Searching crystals that contain indium for a target Fermi velocity

The question here is which of 11 crystals that contain indium has a Fermi velocity of 4.871 ×10⁵ m/s, within 0.300 ×10⁵ m/s. We calculate the Fermi velocity one candidate at a time, with PBEsol in GPAW.

Each candidate's mean nearest-neighbour distance is known from previous calculations and is listed below.

```json
[
  {"candidate": "InAuPdSn (P3m1)", "mean nearest-neighbour distance (Å)": 2.7324},
  {"candidate": "InSi (rock salt)", "mean nearest-neighbour distance (Å)": 2.7715},
  {"candidate": "Li2InCu (Heusler)", "mean nearest-neighbour distance (Å)": 2.6901},
  {"candidate": "In2SbN (P4/mmm)", "mean nearest-neighbour distance (Å)": 2.7339},
  {"candidate": "MgIn2As (Cm)", "mean nearest-neighbour distance (Å)": 2.7426},
  {"candidate": "InBAs2 (P3m1)", "mean nearest-neighbour distance (Å)": 2.2277},
  {"candidate": "InCuAuSn (P3m1)", "mean nearest-neighbour distance (Å)": 2.6671},
  {"candidate": "InSb (WC type)", "mean nearest-neighbour distance (Å)": 3.2921},
  {"candidate": "InNiSb2 (P-4m2)", "mean nearest-neighbour distance (Å)": 2.5385},
  {"candidate": "In2Se (I4/mmm)", "mean nearest-neighbour distance (Å)": 3.1014},
  {"candidate": "InCoAu2 (P3m1)", "mean nearest-neighbour distance (Å)": 2.7042}
]
```

Among crystals that contain indium, a larger mean nearest-neighbour distance has mostly gone with a higher Fermi velocity in earlier results, and the search uses this to choose candidates.

Our first calculation is for InCuAuSn, with a result of 10.760 ×10⁵ m/s. Too high, so we pick a candidate with a smaller mean nearest-neighbour distance. InBAs2 has 2.2277 Å and gives 4.252 ×10⁵ m/s. Since we fell short, the next choice is InNiSb2, with a larger mean nearest-neighbour distance of 2.5385 Å. Its result is 5.234 ×10⁵ m/s. This is where the search stops. Judging by the results and the guiding rule, a matching crystal would have a mean nearest-neighbour distance somewhere between 2.2277 Å and 2.5385 Å. Among the candidates not yet tried, none lies there. The closest result so far is 5.234 ×10⁵ m/s, for InNiSb2.